The goal here is to find, among 11 crystals of space group Fm-3m, one with a shear modulus of 96.1 GPa, within 3.0 GPa. Candidates were calculated one after another with PET-OMat-S in UPET.

Earlier calculations give the following values of volume per atom for the candidates.

```
candidate  volume per atom (Å³)
Fe3Si                     10.85
Au7W                      17.73
Ba2FeTeO6                 14.24
VCrCl2F6                  13.24
Mn3Al                     11.94
GaRu3                     14.19
KBaTi2O6                  12.83
K2CoAgF6                  15.38
Mn8N                      10.63
CdPt7                     15.96
Sr2GaSbO6                 12.72
```

For crystals of space group Fm-3m, previous calculations suggest a simple rule: where the volume per atom is larger, the shear modulus is mostly lower. The next candidate is picked accordingly.

First in line is Sr2GaSbO6. Its shear modulus is 86.2 GPa. Below the target, so the search turns to a smaller volume per atom. For Mn3Al, with a volume per atom of 11.94 Å³, the result is 83.3 GPa. Here Mn3Al moved the result away from the target, against expectation from the rule of thumb. The volume per atom alone does not settle it, and we go on. Since the value is too low, the next candidate should have a smaller volume per atom. That is Fe3Si, at 10.85 Å³, and it yields 96.9 GPa. This crystal is the one we were looking for, so the search stops here.